Screening crystals that contain lanthanum for a specified mean nearest-neighbour distance

Which of 10 crystals that contain lanthanum has a mean nearest-neighbour distance of 1.759 Å, to within 0.020 Å? To answer this, the mean nearest-neighbour distance is calculated with MACE-MPA-0 in MACE for one candidate at a time. The table below gives the mean atomic mass of every candidate, which is known in advance.

```
candidate      structure  mean atomic mass (u)
La3TiAl2O9        P4/mmm                 44.17
LaMnSi            P4/nmm                 73.98
NaLiLa2Hf4O12         P1                 60.68
LaCo4Ni             Cmmm                 72.22
SrLaCuO4            Cmmm                 50.58
LaAlPt2Si         P4/nmm                116.83
LaSc2N3            P-3m1                 45.14
LaCr2BO6             R32                 34.97
La8Te3Se3N4           Pm                 99.28
KLaSn2O6          P4/mmm                 51.14
```

Earlier results for crystals that contain lanthanum show that those with a higher mean atomic mass mostly have a larger mean nearest-neighbour distance, and this guides the choice of candidates.

The first candidate is KLaSn2O6, for which the mean nearest-neighbour distance comes out as 2.208 Å.

To lower the result, the search moves to a lower mean atomic mass, selecting LaCr2BO6 (34.97 u). The value obtained is 1.772 Å.

This identifies the crystal sought, and the search concludes after two runs.